**Biaxial strain in the (110) plane as a route to a target in-plane stress in GaN (rock salt)**

At which biaxial strain in the (110) plane does the in-plane stress of GaN (rock salt) reach -8.72 GPa, within 0.80 GPa? Calculations with PBEsol in ABINIT answer this. The search is limited to the settings -1.5, -0.75, +0.75 and +1.5 %, since runs are possible there and nowhere else.

At +0.75 %, the first value is 3.92 GPa. The current result is too high, and more stretching needs more tensile stress. The search therefore continues with -0.75 %, which gives -4.14 GPa. Drawing a straight line through the last two results puts the target near -1.60 %. The next run is at -1.5 %, the nearest setting available, and gives -8.49 GPa. This is within the tolerance. The search is complete.